We look for the share of Ge replaced by Si that gives NbCoGe (half-Heusler) a lattice parameter a of 5.6346 Å, within 0.0040 Å. Each run is an HSE06 calculation in VASP. Runs were possible at a fixed set of settings only. These were 0, 25, 50, 75 and 100 %.

The search begins at 50 %, with a result of 5.5978 Å. That is too low. One run does not show which way to go, so we try 75 %. It gives 5.5790 Å. A straight line through the last two runs hits the target at about 1 %. The nearest available setting is 0 %. It gives 5.6355 Å. That is within the tolerance, and the search ends.